Finding a crystal with a set substitution energy among point defects in crystals that contain indium

Which of 11 point defects in crystals that contain indium has a substitution energy of 1.306 eV, within 0.100 eV? I calculate the substitution energy one candidate at a time with SevenNet-l3i5+D3(BJ) in SevenNet.

Earlier calculations give the change in volume per atom of each candidate:

```
candidate    crystal structure                      defect  change in volume (%)
Ga3InSe2S2                P3m1   P-doped, cell of 32 atoms                -0.052
Al2Ga2InSb5                R3m  Ge-doped, cell of 40 atoms                -1.131
AlInO3                     R32  Pb-doped, cell of 40 atoms                 3.716
AlIn2N3                   P3m1  Si-doped, cell of 24 atoms                -0.624
CuInS2                   P-4m2  As-doped, cell of 32 atoms                 0.746
ScIn2Cu3O6                C2/m   N-doped, cell of 36 atoms                 0.366
AlInBi2                  P-4m2  Ga-doped, cell of 32 atoms                -0.132
Ga3InTeSe3                P3m1   I-doped, cell of 32 atoms                 2.510
ScIn3N4                   P3m1   O-doped, cell of 32 atoms                 0.134
Al4In3As4P3                R3m  Si-doped, cell of 56 atoms                 0.419
Ga2In2Se3S                P3m1  Ge-doped, cell of 32 atoms                 0.273
```

Guide for the choice: in earlier results for point defects in crystals that contain indium, crystals with a larger change in volume per atom have mostly had a higher substitution energy.

My first run is for Si-doped AlIn2N3. The substitution energy is 0.755 eV. Below the target, so the next candidate should have a larger change in volume per atom. Ga-doped AlInBi2, at -0.132 %, gives -0.162 eV. The result of Ga-doped AlInBi2 moved away from the target, against the rule of thumb, so the change in volume per atom is not all that counts. Since the value falls short, I move to a larger change in volume per atom and choose As-doped CuInS2 (0.746 %). The result is 1.309 eV. This crystal meets the target, which ends the search after three runs.